A target strain normal to the plane of -1.155 % for SrSnO3 (I4/mcm), within 0.200 %, is approached by varying the biaxial strain in the (100) plane, with each run computed using SevenNet-l3i5 in SevenNet. Only the settings -3, -1.5, +1.5 and +3 % were accessible to the calculations.

A value of 1.226 % results from the initial calculation at -1.5 %. The value obtained so far was too high. Since a crystal that is stretched in a plane usually gets thinner across it, the search was moved to +1.5 %, where -1.208 % was obtained. The result falls within the tolerance, and the search was terminated at this point. The setting corresponding to exactly -1.155 % is estimated by interpolation at roughly +1.43 %.